At what strain along [0001] under uniaxial stress does the uniaxial stress of GaAlP2 (P3m1) reach -2.76 GPa, within 0.30 GPa? Calculations with r2SCAN in VASP answer the question. The calculations could be run only at -1.6, -0.8, +0.8 and +1.6 %.

We start at -0.8 %. The result is -1.39 GPa.

So far the value is too high. Physics tells us that more stretching needs more tensile stress. That points the search toward -1.6 %. The run there gives -2.86 GPa.

This result is close enough to the target of -2.76 GPa. The search is over after two runs.

Between the runs, an interpolation puts exactly -2.76 GPa at about -1.546 %.